In this example, the question is at which strain along [1-100] under uniaxial stress the transverse strain of TiMn2 (P6_3/mmc) reaches −0.61 %, within 0.10 %. To answer it, we run calculations with PBEsol in VASP. In this tutorial, the only settings we can run are -3, -1.5, +1.5 and +3 %.

As a first run, we take +3 %. This gives −1.11 %. So far the value is too low. Since a crystal that is stretched in one direction usually shrinks across it, the next setting should lie on the side this points to, so we try +1.5 %. It gives −0.57 %. Since this lies within the tolerance, no further runs are needed.